# Determination of the thickness of a film with (100) faces at which Al2O3 (C2/m) attains a target minimum direct gap

It was to be determined at which thickness of a film with (100) faces the minimum direct gap of Al2O3 (C2/m) comes to 4.65 eV within 0.01 eV. Calculations were performed with CP2K at the PBE level. All structures had been relaxed previously, using PBEsol. Runs are available at 5.7, 11.5, 17.2 and 22.9 Å only.

The search was started at 17.2 Å. The result was 4.69 eV. The first value lies above the target. To establish which way to proceed, a second run was carried out at 22.9 Å. The result was 4.71 eV. The value moved away from the target with the last step. A run at 5.7 Å, on the opposite side, gave 4.41 eV. With the target lying between the results for 5.7 Å and 17.2 Å, the next calculation was performed at 11.5 Å, which gave 4.65 eV. The tolerance is met, and the search is concluded with four runs in total.